A target band gap among crystals of space group P1

This section searches 9 crystals of space group P1 for a band gap of 2.6 eV, with a tolerance of 0.1 eV. Each candidate is calculated in turn with HSE06@PBE using GPAW. All calculations start from structures relaxed beforehand with PBE.

The table below lists each candidate together with its mean atomic mass, which is known beforehand.

| candidate | mean atomic mass (u) |
|---|---|
| Ge2Se3S | 69.0 |
| CaZnCd2O4 | 49.3 |
| Al6GaInB4As12 | 53.7 |
| HfSi2SnO8 | 40.1 |
| Mg3ZnSi2Ge2N8 | 28.2 |
| MgZn2HgSe2S2 | 72.2 |
| CaAlGa3O7 | 32.4 |
| Mg4Si2GeSnN8 | 28.5 |
| HfSi2GeN4O2 | 39.5 |

For crystals of space group P1, earlier results indicate that the mean atomic mass and the band gap mostly move in opposite directions: a higher mean atomic mass tends to accompany a smaller value of band gap. The choice of candidates follows this.

The search starts with HfSi2SnO8, whose band gap comes out as 5.1 eV.

Because the result is too high, MgZn2HgSe2S2 is calculated next. Its mean atomic mass of 72.2 u is higher, and it yields 1.9 eV.

A straight line through the last two results places the target at a mean atomic mass of about 65.2 u. Of the remaining candidates, Ge2Se3S comes closest with 69.0 u, and it gives 2.6 eV.

This is the crystal that was looked for, and the search ends.